# Screening crystals of space group I-4m2 for a crystal with a given bulk modulus

The task is to find, among 12 crystals of space group I-4m2, one whose bulk modulus is 79.11 GPa, within 2.00 GPa. Candidates are calculated one after another with PET-OMat-S in UPET.

We start from the mean nearest-neighbour distance of each candidate, known from earlier calculations:

```
candidate   mean nearest-neighbour distance (Å)
Ga3As2N                                   2.274
Ge2Sn3C                                   2.488
Al3Sb2P                                   2.562
Zn5TeSe2S2                                2.454
Al3As2N                                   2.231
In2BSb2As                                 2.533
MgCd4Te5                                  2.854
Ga2AgAsS2                                 2.416
Sc5Al2InN8                                2.013
In3As2N                                   2.464
Al3Ga2As4N                                2.335
KMnRuAs2                                  2.647
```

The choice is guided by earlier results for crystals of space group I-4m2, where a larger mean nearest-neighbour distance mostly went along with a lower bulk modulus. For Ga2AgAsS2, the first crystal calculated, the bulk modulus is 59.05 GPa. Because the result is too low, Ga3As2N is calculated next. Its mean nearest-neighbour distance of 2.274 Å is smaller, and it yields 78.42 GPa. This is the crystal we were looking for, so the search ends here.